Aim of this experiment: find the biaxial strain in the (0001) plane that brings the maximum zone-centre phonon frequency without LO shift of CaHgSO (P6_3mc) to 522.41 cm⁻¹ (tolerance 0.90 cm⁻¹). Method: r2SCAN, as implemented in VASP. No settings other than -1.6, -0.8, 0, +0.8 and +1.6 % can be used for a run.

At 0 %, the first calculation gives 524.84 cm⁻¹. The result lies above the target. Since one run gives no direction, we probe at +1.6 % and get 516.68 cm⁻¹.

The last two runs, joined by a straight line, point to roughly +0.48 %. At +0.8 %, the nearest setting available, the result is 520.53 cm⁻¹. Between 0 % and +0.8 % there is no further setting to try. Their results bracket the target of 522.41 cm⁻¹, but neither lies within the tolerance, so the search stops here. We report +0.8 % as the closest, with 520.53 cm⁻¹, and note that a linear interpolation places the target at about +0.45 %.